# Identification of a crystal with a given volume per atom among crystals that contain hafnium

The question considered here is which of 16 crystals that contain hafnium has a volume per atom of 29.47 Å³, within 0.80 Å³. The volume per atom is calculated for one candidate at a time with PBE in VASP 6.6.1. Each candidate is listed below with its mean atomic mass, a quantity already known:

```json
[
  {"candidate": "Hf2Sb", "structure": "P4/mmm", "mean atomic mass (u)": 159.58},
  {"candidate": "HfWF3", "structure": "cubic perovskite", "mean atomic mass (u)": 83.86},
  {"candidate": "Hf4N", "structure": "Im-3m", "mean atomic mass (u)": 145.59},
  {"candidate": "Hf4Si4HO16", "structure": "C2", "mean atomic mass (u)": 43.33},
  {"candidate": "HfB3N", "structure": "P-6m2", "mean atomic mass (u)": 44.99},
  {"candidate": "HfH8", "structure": "F-43m", "mean atomic mass (u)": 20.73},
  {"candidate": "Hf5F", "structure": "P-43m", "mean atomic mass (u)": 151.91},
  {"candidate": "HfGe3", "structure": "ReO3 type", "mean atomic mass (u)": 99.09},
  {"candidate": "CaHf", "structure": "rock salt", "mean atomic mass (u)": 109.28},
  {"candidate": "HfF", "structure": "zinc blende", "mean atomic mass (u)": 98.74},
  {"candidate": "Hf2As3", "structure": "P4/mbm", "mean atomic mass (u)": 116.35},
  {"candidate": "Hf3SnS4", "structure": "Im-3m", "mean atomic mass (u)": 97.80},
  {"candidate": "HfTi2S4", "structure": "P-1", "mean atomic mass (u)": 57.49},
  {"candidate": "Hf3SnSe8", "structure": "P2/m", "mean atomic mass (u)": 107.16},
  {"candidate": "MgHf2O", "structure": "P4mm", "mean atomic mass (u)": 99.32},
  {"candidate": "Hf2Si3", "structure": "P6/mmm", "mean atomic mass (u)": 88.25}
]
```

Earlier results for crystals that contain hafnium show that those with a higher mean atomic mass mostly have a larger volume per atom. This guides the choice of candidates.

The search begins with CaHf. Its volume per atom is calculated to be 31.59 Å³. Since the value is too high, HfF is calculated next, its mean atomic mass (98.74 u) being lower. The result is 16.37 Å³. On a linear estimate from the two most recent results, the target corresponds to a mean atomic mass near 107.81 u. The closest remaining candidate is Hf3SnSe8, at 107.16 u. Its result is 29.95 Å³. The search thus ends with this crystal, whose value matches the target of 29.47 Å³ within the tolerance.